### Finding the number of layers that gives PbI2 (P6_3mc) a wanted minimum direct gap

The question here concerns PbI2 (P6_3mc): what number of layers brings its minimum direct gap to 2.96 eV, give or take 0.02 eV? Calculations with HSE06@PBE, carried out in GPAW, provide the answer. Before these calculations, the crystal structures had been relaxed with a different method, namely r2SCAN+D3(BJ). In answering it, we can draw only on calculations at 1, 2, 3 and 4 layers, the settings at which runs are possible.

At 3 layers, the initial run gives a value of 3.01 eV.

So far the value is above the target. To learn which way to go, we make a second run at 4 layers, and it returns 2.95 eV. Since this is within the tolerance, no further runs are needed, and the search ends after two runs.